### Finding the pressure that gives Pb (fcc) a target bulk modulus

The question here is at which pressure the bulk modulus of Pb (fcc) reaches 52 GPa, within 1 GPa. We answer it with PBEsol calculations in VASP 6.6.1. Only the following settings are available for runs: 0, 1, 2 and 4 GPa.

We start at 0 GPa and get 47 GPa. With the first run at the end of the range already too low, every remaining candidate lies on one side. The workflow picks 2 GPa and obtains 57 GPa.

A linear estimate from the last two runs suggests 1.0 GPa. The nearest setting on offer is 1 GPa, and it gives 52 GPa. This is within the tolerance of the target, so the search stops here.